The question addressed here is which shear strain between [110] and [001] gives SiC (zinc blende) a mean nearest-neighbour distance of 1.877 Å, to within 0.001 Å. Runs are carried out with r2SCAN in VASP 6.6.1. The available runs are restricted to 0, +0.75, +1.5 and +2.25 %.

The first run, at 0 %, gives 1.886 Å. The first run was made at one end of the range of settings, and its value came out too high. Only settings on one side of it therefore remain, so +1.5 % was run next, giving 1.877 Å. The target is reached to within tolerance, and the search ends.